Searching films that contain oxygen for a target ionisation energy

The question is which of 12 films that contain oxygen has an ionisation energy of 6.5 eV, within 0.1 eV. The ionisation energy is calculated with PBE+D3 in VASP, one candidate at a time. Before these calculations, all structures had been relaxed with PBEsol.

The following values of the band gap were calculated earlier. There is one per candidate.

```
candidate       crystal structure    film  band gap (eV)
Ga2O3(100)                   C2/m   6.0 Å           2.26
InCu3O2(0001)                R-3m  13.0 Å           0.30
Zn3CdO4(11-20)               P3m1   8.2 Å           1.00
Al2O3(100)                   C2/m  11.5 Å           4.36
KCaCO3F(11-20)              P-6m2  12.7 Å           4.06
SiGeO4(110)                I4_1md   8.6 Å           2.96
TeO2(001)                P4_32_12   5.6 Å           1.21
Ba2PbO4(001)               I4/mmm   6.6 Å           1.64
Li2CdSiO4(100)               C2/m  19.2 Å           1.72
RbTlO(100)                 P4/nmm  12.7 Å           0.57
CaSb2O6(11-20)              P-31m  10.5 Å           1.85
SiO2(010)                      Cc  13.1 Å           1.65
```

The choice of candidate relies on earlier results for films that contain oxygen. In those results, the ionisation energy is mostly higher where the band gap is larger.

Candidate one is Zn3CdO4(11-20). Its calculated ionisation energy is 5.8 eV.

The result is below the target. The next candidate should have a larger band gap. That is SiO2(010), at 1.65 eV, which gives 6.5 eV.

This crystal meets the target. No further candidates were checked.